A search over crystals of four elements for a target minimum direct gap

The goal is a minimum direct gap of 2.569 eV, within 0.200 eV. The candidates are 14 crystals of four elements. We compute them one by one using WC in GPAW 26.7.0. One point on the geometry. The structures come from an earlier relaxation with PBE.

One thing is known in advance: the mean atomic mass. This table gives it for each candidate.

```
candidate           mean atomic mass (u)
HfSiGeSe6 (P2)                      83.7
Ba2TiSnO6 (Pmm2)                    53.7
ZrHfGe2O8 (Pm)                      45.2
ZrTiPb2O6 (Imm2)                    64.9
Zr2SnPbO6 (Pmm2)                    60.4
ZnPbSeS (P3m1)                      95.9
K2NaScF6 (P4/mmm)                   26.0
ZnHgPb6Se8 (P2/m)                  133.8
BaCdSn2O6 (R3)                      58.3
Ca2ZrHfO6 (P4/mmm)                  44.6
Ba2Ti2SO5 (Pmm2)                    48.2
Sr2HfTiO6 (P4/mmm)                  49.8
Ga2InBN4 (Cm)                       40.1
RbNaGeF6 (P3m1)                     32.8
```

For crystals of four elements, a higher mean atomic mass mostly goes with a smaller minimum direct gap. That is what earlier results show. So it guides which candidate we pick. We calculate ZnPbSeS first and get 0.928 eV. Below target. We go to ZrTiPb2O6, with its lower mean atomic mass of 64.9 u, and get 2.646 eV. This meets 2.569 eV within the tolerance. So the search has found its crystal.